The task is to find, among 9 crystals of space group I4/mmm, one with a formation energy of −1.047 eV/atom to within 0.050 eV/atom. Candidates are calculated one by one with PBEsol in VASP. The candidates and their known mean atomic masses are listed here.

```
candidate	mean atomic mass (u)
Ta8Cr	166.6
CsI3	128.4
Ta2Nb3CN4	70.9
Pr2MnN2Cl2	62.2
Zn2Sn3O5	56.7
LuFe2Pb2	140.2
Hf2Nb2PC2N	76.5
ZnRe2	145.9
In2Cd5Ag	112.4
```

The choice is guided by earlier results for crystals of space group I4/mmm, in which a higher mean atomic mass is mostly accompanied by a higher formation energy.

LuFe2Pb2 is taken first. Its formation energy is 0.186 eV/atom.

The result exceeds the target. The next candidate is therefore Pr2MnN2Cl2, whose mean atomic mass is lower at 62.2 u, and it yields −1.596 eV/atom.

A straight line through the last two results puts the target at a mean atomic mass of about 86.2 u. Of the candidates left, Hf2Nb2PC2N comes nearest (76.5 u), and it gives −0.858 eV/atom.

A linear estimate from the last two results places the target near a mean atomic mass of 72.8 u. The closest remaining candidate is Ta2Nb3CN4, at 70.9 u, which yields −1.061 eV/atom.

That result is within the tolerance, and this crystal is therefore the one sought.